Here we search for the pressure that brings the lattice parameter a of Hf2TiMoN4 (P4mm) to 3.089 Å, to within 0.002 Å. Each trial is a calculation with PET-OMAD-S in UPET. Only 0, 3, 6 and 9 GPa are available as settings for the runs, and any answer must be chosen from among them.

Our first calculation, at 0 GPa, yields 3.112 Å. Since the result so far is too high and since pressure usually shortens the lattice parameters, the sensible next step is 3 GPa. Running it gives 3.100 Å. From a linear estimate based on the latest two runs, the target should be reached at about 5.8 GPa. We choose 6 GPa as the nearest setting and obtain 3.089 Å. This is close enough to 3.089 Å to count as a match, so no further runs are needed. In total we made three runs.